### Matching a target electron affinity within films that contain germanium

Goal: among 14 films that contain germanium, one with an electron affinity of 4.234 eV, within 0.100 eV. Candidates run one by one with PBEsol in GPAW. The table gives the mean nearest-neighbour distance of each candidate, taken from earlier calculations.

```
candidate	crystal structure	film	mean nearest-neighbour distance (Å)
ZrPtGe(110)	half-Heusler	8.7 Å	2.575
Ge3Sn2Te3S2(010)	Cm	6.2 Å	2.607
MgGeN2(11-20)	P3m1	11.2 Å	1.869
GeSnPCl(11-20)	R3m	5.9 Å	2.476
Ge4Br(0001)	–	13 Å, H-capped, Br at the surface	2.401
Ge2SnSe3(010)	Cm	4.0 Å	2.593
GeO2(100)	rutile	4.4 Å	1.833
Ge3TeSeS(010)	Cm	9.9 Å	2.519
Ge4F(111)	–	13 Å, H-capped, F at the surface	2.175
GePbSeS(010)	Pmn2_1	11.5 Å	2.615
Ge4SnTe5(010)	Cm	4.2 Å	2.778
Ge3SnTe4(010)	Cm	4.2 Å	2.786
K3AuGe4(100)	Pmmn	13.1 Å	2.787
NaGeNO(100)	Pca2_1	11.2 Å	1.894
```

For films that contain germanium, earlier results link a larger mean nearest-neighbour distance mostly to a smaller electron affinity, which guides the next choice. The first candidate, ZrPtGe(110), gives 3.944 eV. The result is too low, so GeSnPCl(11-20) follows, its mean nearest-neighbour distance smaller at 2.476 Å. Result 4.496 eV. By a straight line through the last two points, the target lies near 2.523 Å in mean nearest-neighbour distance. Ge3TeSeS(010) (2.519 Å) is nearest and gives 4.188 eV. That meets the target. The search ends with this crystal after three runs.